### Search for a target density among crystals that contain lutetium

Calculations with MACE-MPA-0+D3(BJ) in MACE are used to identify, among 9 crystals that contain lutetium, a crystal with a density of 8.576 g/cm³, within 0.080 g/cm³. Candidates are taken one at a time. For each candidate, the mean atomic mass is known in advance. The values are:

| candidate | structure | mean atomic mass (u) |
|---|---|---|
| LaLuO3 | C2/m | 72.4 |
| Lu2SO2 | Ima2 | 82.8 |
| LuYTa2O8 | P2 | 62.8 |
| Lu3NbO7 | Pnma | 66.3 |
| La5LuO9 | P3m1 | 67.6 |
| LaLuNb2O8 | C2 | 52.3 |
| LuYSi2O7 | C2 | 39.3 |
| Lu2GaInO6 | P-3m1 | 63.0 |
| LuPO4 | I4_1/amd | 45.0 |

The choice was guided by a trend found in earlier results for crystals that contain lutetium: where the mean atomic mass is higher, the density is mostly higher as well.

The search begins with Lu3NbO7, which gives 8.690 g/cm³. Since the result is too high, LuYTa2O8 is chosen next for its lower mean atomic mass of 62.8 u. Its calculated value is 8.608 g/cm³. As the result lies within the tolerance, the search ended with this crystal.